**A wanted density of states near the Fermi level and where to find it among crystals that contain tungsten**

Our task is to find, among 14 crystals that contain tungsten, a crystal with a density of states near the Fermi level of 1.16 states/eV per atom, within 0.04 states/eV per atom. Each candidate is calculated in turn with vdW-DF-C09, using SIESTA 5.4.2. Before starting, we list the mean nearest-neighbour distance of each candidate, which is known from earlier calculations.

```
candidate  structure  mean nearest-neighbour distance (Å)
WMo        CsCl type                                 2.73
PtWSe4          P3m1                                 2.54
RhW          WC type                                 2.73
ZrWSe4          P3m1                                 2.62
RhW        CsCl type                                 2.69
Zr4WC5          R-3m                                 2.29
WMoO5           Amm2                                 1.90
HfWSi           Ima2                                 2.60
RuW          WC type                                 2.73
TiWO4          I-4m2                                 1.95
TaWO4          I-4m2                                 1.99
WSO             Cmmm                                 2.12
K2AgWBr6       Fm-3m                                 2.79
NbWN2Cl2          Cm                                 2.18
```

Our choice is guided by earlier results for crystals that contain tungsten, in which a larger mean nearest-neighbour distance mostly went along with a higher density of states near the Fermi level. The first candidate is RuW, and the calculation gives a density of states near the Fermi level of 0.80 states/eV per atom. As the last result is too low, we pick K2AgWBr6, whose mean nearest-neighbour distance of 2.79 Å is larger, and find 1.16 states/eV per atom. Since this is within the tolerance of the target, this crystal is the one we were looking for.